This exercise finds the share of Mo replaced by Ta giving Nb2WMo2 (Fmm2) a density of states near the Fermi level of 1.05 states/eV per atom, within 0.02 states/eV per atom. All runs are r2SCAN calculations in VASP 6.6.1. The choice of settings is limited to 0, 25, 50, 75 and 100 %.

The first run, at 0 %, gives 0.60 states/eV per atom. The first result, taken at an end of the range, was too low. This leaves only one direction open. Running with 25 % gives 0.67 states/eV per atom. The direction was right, the step too short. Going further to 50 % gives 0.75 states/eV per atom. Still on the same side of the target, we go on to 75 %. This gives 0.90 states/eV per atom. The last two runs define a line that meets the target near 100 %. Running at 100 %, the nearest setting, gives 1.05 states/eV per atom. The result lies within the tolerance, and the target of 1.05 states/eV per atom is met after five runs.